Using CHGNet 0.3.0 in the chgnet package, I calculate the lattice parameter a of 16 crystals with the fluorite structure one by one until one comes to 6.510 Å, within 0.100 Å.

Below is the mean atomic mass of all candidates, known before the search.

<table>
<tr><th>candidate</th><th>mean atomic mass (u)</th></tr>
<tr><td>SiO2</td><td>20</td></tr>
<tr><td>TiCl2</td><td>40</td></tr>
<tr><td>TbH2</td><td>54</td></tr>
<tr><td>TiH2</td><td>17</td></tr>
<tr><td>PtSn2</td><td>144</td></tr>
<tr><td>NiSi2</td><td>38</td></tr>
<tr><td>AuSn2</td><td>145</td></tr>
<tr><td>SrF2</td><td>42</td></tr>
<tr><td>CeO2</td><td>57</td></tr>
<tr><td>PbF2</td><td>82</td></tr>
<tr><td>BaF2</td><td>58</td></tr>
<tr><td>VH2</td><td>18</td></tr>
<tr><td>HgF2</td><td>80</td></tr>
<tr><td>TiF2</td><td>29</td></tr>
<tr><td>RuSi2</td><td>52</td></tr>
<tr><td>CaBr2</td><td>67</td></tr>
</table>

For crystals with the fluorite structure, a higher mean atomic mass has mostly gone with a larger lattice parameter a in earlier results, and this guides my choice.

For NiSi2, the first candidate, I get a lattice parameter a of 5.396 Å.

Too low. The next candidate should have a higher mean atomic mass, so I pick PbF2 (82 u), which gives 6.002 Å.

Since the value is too low, I move to PtSn2, whose mean atomic mass is higher at 144 u. The result is 6.517 Å.

So this crystal is the one I wanted, and I stop here.